Which of these 11 films with (110) faces has an ionisation energy of 5.7 eV, within 0.1 eV? To find out, I calculate the ionisation energy for one candidate at a time with HSE06@PBE in GPAW. The relaxation of the structures was done separately, with PBEsol, before these calculations.

For reference, these are the band gaps of the candidates, known from earlier calculations:

```
candidate	crystal structure	film	band gap (eV)
ZnCdTeSe(110)	–	9 Å, Se at the surface	2.0
Li3Sb(110)	Fm-3m	11.5 Å	1.4
Si(110)	C2/m	10.2 Å, H-capped	2.0
GaSb(110)	zinc blende	4.3 Å	1.5
BP(110)	zinc blende	8.0 Å	1.4
SiGe(110)	zinc blende	13.7 Å, H-capped	1.5
TlBr(110)	rock salt	18.6 Å	2.9
SnSeS(110)	Imma	5.3 Å	1.9
CsF(110)	rock salt	6.3 Å	5.9
AlGa2Sb3(110)	C222_1	11.6 Å	0.9
LiCl(110)	–	7 Å, Li at the surface	6.4
```

The choice was guided by earlier results for films with (110) faces, where those with a larger band gap mostly had a higher ionisation energy.

The first candidate was SiGe(110), with an ionisation energy of 4.8 eV. Since the result is below the target, I moved to a larger band gap and took TlBr(110) (2.9 eV), which gave 5.7 eV. Since that is close enough to 5.7 eV, this crystal is the one the search was meant to find, and the search ends after two runs.